Here 10 crystals of space group R-3 are searched for a band gap of 1.78 eV, within 0.10 eV, with one candidate at a time calculated by LDA in FLEUR MaX-R8.1. The structures used here had been relaxed beforehand with PBEsol.

The following table gives the known mean atomic mass of each candidate.

\begin{tabular}{lr}
\hline
candidate & mean atomic mass (u) \\
\hline
AlGaO3 & 29 \\
MgTiO3 & 24 \\
Sn & 119 \\
MgSiO3 & 20 \\
LiAuF6 & 40 \\
TiMnO3 & 30 \\
LiAsO3 & 26 \\
MgGeO3 & 29 \\
TaNbAg2O6 & 59 \\
MgSnO3 & 38 \\
\hline
\end{tabular}

For crystals of space group R-3, earlier results indicate that the band gap is mostly smaller where the mean atomic mass is higher. The search uses this as a guide.

First comes LiAsO3, with a band gap of 3.59 eV.

Too high a result calls for a higher mean atomic mass, and TaNbAg2O6, with 59 u, gives 1.36 eV.

That is too low, so a crystal with a lower mean atomic mass comes next: LiAuF6, whose mean atomic mass is 40 u. It gives 2.08 eV.

The search ends here without a suitable crystal. Its guiding rule, applied to the results obtained so far, points to a mean atomic mass between 40 u and 59 u, yet no remaining candidate lies in this interval. Closest was LiAuF6, with 2.08 eV.